At which pressure does the volume per atom of HfTe2 (CdI2 type) reach 24.568 Å³, within 0.200 Å³? We answer this with PBE+D3(BJ) calculations in GPAW 26.7.0. Only the settings 0, 2, 4, 6 and 8 GPa are available for runs.

Starting at 0 GPa gives 28.395 Å³. The value so far is too high. Since pressure lowers the volume per atom, the next run uses 4 GPa. It gives 25.975 Å³.

A straight line through the last two runs reaches the target at about 6.3 GPa. The nearest available setting is 6 GPa, which gives 25.146 Å³. Fitting a straight line to the last two results puts the target near 7.4 GPa. The run at 8 GPa, the nearest setting, gives 24.439 Å³. This meets the target of 24.568 Å³ within the tolerance, and the search stops.

For reference, the runs described so far appear below in the order they were made.

```
pressure (GPa)  volume per atom (Å³)
0                             28.395
4                             25.975
6                             25.146
8                             24.439
```